We search 12 crystals that contain manganese for a degree of spin polarisation near the Fermi level of 65 % within 4 %, calculating each candidate separately with RPBE in SIESTA 5.4.2. The crystal structures come from an earlier relaxation with PBE.

The table below lists the mean atomic mass of each candidate, which is already known.

```
candidate,structure,mean atomic mass (u)
ScMnO3,R-3c,29.6
La2Mn2N3Cl3,P-6m2,53.6
MnFeCo2Ni4,Pmm2,57.9
YMnAs2,P4/nmm,73.4
Mn3CdTe4,P-3m1,98.5
MnFeNi6,P4/mmm,57.9
MnFeNi3Pt3,P-4m2,109.0
MnPt3,Cu3Au type,160.0
Mn2CuAuAs2,P-4m2,86.7
Sc2MnFeO6,R3,29.7
Mn2In2N3Cl3,P-6m2,48.8
Sc2Mn2N3Cl3,P-6m2,34.8
```

The search draws on a trend from earlier results: crystals that contain manganese with a higher mean atomic mass mostly have a lower degree of spin polarisation near the Fermi level. The search begins with MnFeNi3Pt3, which gives 33 %. Too low, so we choose YMnAs2, whose mean atomic mass is lower at 73.4 u. Its result is 3 %. The rule of thumb fails for YMnAs2, whose result moves away from the target. Other factors besides the mean atomic mass matter. To raise the value, the next candidate is ScMnO3, with a lower mean atomic mass of 29.6 u. It gives 100 %. From a straight line through the last two points, the target lies at a mean atomic mass near 45.4 u. The nearest remaining crystal, Mn2In2N3Cl3 at 48.8 u, returns 65 %. The result falls within the tolerance of the target, so this crystal is the one sought, found after four runs.